# Solving for thickness of a film with (100) faces: the ionisation energy of Al2O3 (C2/m)

For Al2O3 (C2/m), we search for the thickness of a film with (100) faces at which the ionisation energy equals 8.373 eV within 0.010 eV. All runs use HSE06@PBE in GPAW 26.7.0. The structures come from a prior relaxation with PBEsol. The set of possible settings consists of 5.7, 11.5, 17.2 and 22.9 Å and nothing in between.

The search begins at 17.2 Å, which gives 8.193 eV. Since the value is too low and the direction unknown, we add a run at 5.7 Å. It returns 8.374 eV. We accept this result, since it falls within the tolerance around the target 8.373 eV. The search ends after two runs.